## Matching a required formation energy within a set of crystals that contain mercury

This search targets a formation energy of -0.27 eV/atom (within 0.02 eV/atom) among 10 crystals that contain mercury. I calculate candidates one by one with PBE in VASP.

Below, the candidates are listed with their mean atomic mass, which is already known.

| candidate | structure | mean atomic mass (u) |
|---|---|---|
| Hg3SeS2 | P3m1 | 124.1 |
| Cd3HgSeS3 | P3m1 | 89.1 |
| Be3HgSeS3 | P3m1 | 50.3 |
| LiHg | WC type | 103.8 |
| Cd4Hg2SeS5 | P3m1 | 90.8 |
| Mg2Zn2HgTe5 | R3m | 101.8 |
| Ho3Co3Hg | Cmcm | 124.6 |
| Hg5Te4S | R3m | 154.5 |
| ZnHgS2 | P3m1 | 82.5 |
| HgPb3Se4 | R-3m | 142.3 |

Among crystals that contain mercury, a higher mean atomic mass has mostly gone with a higher formation energy in earlier results, and I rely on this to choose among the candidates.

For the first candidate, ZnHgS2, the calculation gives -0.42 eV/atom. Too low. A crystal with a higher mean atomic mass comes next, namely LiHg at 103.8 u, which gives -0.26 eV/atom. This crystal matches the target of -0.27 eV/atom within the tolerance, so it is the one I was looking for. The search took two runs.